Among 11 crystals of space group P3m1, we look for one whose effective hole mass is 0.36 mₑ, give or take 0.03 mₑ, using LDA in FLEUR to calculate one candidate after another. The structures themselves come from an earlier relaxation with rev-vdW-DF2.

The table shows the band gap for every candidate, taken from earlier calculations.

| candidate | band gap (eV) |
|---|---|
| PtAsF | 0.419 |
| GeBiSb3S7 | 0.302 |
| HfSn2SeS5 | 0.500 |
| CdPb2Br6 | 2.066 |
| ScGe2SbTe5 | 0.417 |
| CdPb2I6 | 1.796 |
| GeBi3SbS7 | 0.447 |
| Zn2PbTe3 | 0.669 |
| PtSnS4 | 0.593 |
| ScGe2SbS5 | 0.730 |
| GeBi3SbTe7 | 0.306 |

A pattern from earlier results for crystals of space group P3m1 helps here: those whose band gap is larger mostly have an effective hole mass that is larger.

1. The search starts with PtSnS4, whose effective hole mass turns out to be 1.04 mₑ.
2. Since the result is too high, the search turns to GeBiSb3S7, whose band gap is smaller at 0.302 eV. Its result is 0.36 mₑ.

The value lies within the tolerance, which makes this crystal the answer to the search.